At which pressure does the basal-plane phonon-limited resistivity at 300 K of TiAl3 (I4/mmm) reach 8.63 μΩ cm, within 0.08 μΩ cm? We answer this with r2SCAN calculations in the unnamed plane-wave code. Only the settings 0, 3, 6 and 9 GPa are available for runs.

At 9 GPa, the first calculation yields 7.62 μΩ cm. The first run uses a setting at the end of the available range and gives a value that is too low. Only settings on one side remain, so the next run uses 6 GPa, which gives 8.06 μΩ cm.

A straight line through the two latest results meets the target near 2.1 GPa, so the next run uses 3 GPa and returns 8.60 μΩ cm. The result matches the target of 8.63 μΩ cm within the tolerance, and the search stops after three runs.

The runs described above appear below in the order in which they were carried out.

```
pressure (GPa),basal-plane phonon-limited resistivity at 300 K (μΩ cm)
9,7.62
6,8.06
3,8.60
```